Here's the question. At what biaxial strain in the (100) plane does the density of In6Sb3As2P (Cm) reach 6.472 g/cm³, within 0.008 g/cm³? We answer it with PBE calculations in GPAW. Runs are possible at -1, -0.5, 0, +0.5 and +1 %. That's the full list.

The first run is at +0.5 %, and it gives 6.354 g/cm³. Our value is too low. Because stretching a crystal usually lowers its density, the next step is −0.5 %. It gives 6.437 g/cm³. A linear estimate from the last two runs says about −0.92 %. Closest available is −1 %. It gives 6.476 g/cm³. This one is within the tolerance. So we are finished. It took three runs.